Task: find the share of Mg replaced by Ag at which Mg (Cmcm) has a density of 7.698 g/cm³ ± 0.400 g/cm³, using PBE in VASP. Calculations are limited to the settings 0, 25, 50, 75 and 100 %.

The first run, at 100 %, gives 10.024 g/cm³. Since the first run, at an extreme setting, came out too high, the search can only move in one direction. 75 % is next and yields 7.971 g/cm³. The result is close enough to 7.698 g/cm³, and the search ends here.